At which pressure does the band gap of Zr2HfSiO8 (I-4) reach 6.252 eV, within 0.008 eV? HSE06@PBE calculations in GPAW are used to find out. Before the property calculations, each structure was relaxed with PBE. Runs are available only at 0, 5, 10, 15 and 20 GPa.

Run 1 at 20 GPa: 6.287 eV. The starting run, at the edge of the range, returned a value above the target. This leaves settings on a single side. The run with 10 GPa follows and yields 6.212 eV. The last two results, joined by a straight line, point to about 15.3 GPa. We run the nearest available setting, 15 GPa, and obtain 6.249 eV. The search is complete after three runs, since this value is within the tolerance.